## Pressure needed for a chosen lattice parameter a in InAu4Sb (F-43m)

I look for the pressure that gives InAu4Sb (F-43m) a lattice parameter a of 7.94 Å, within 0.01 Å. Method: SevenNet-0, run in SevenNet. I have no settings other than 0, 2, 4, 6 and 8 GPa to work with.

I begin with 0 GPa and get 8.00 Å. The value so far is too high. Since pressure usually shortens the lattice parameters, I moved to 2 GPa, which gave 7.94 Å. That meets the target of 7.94 Å, and I end the search.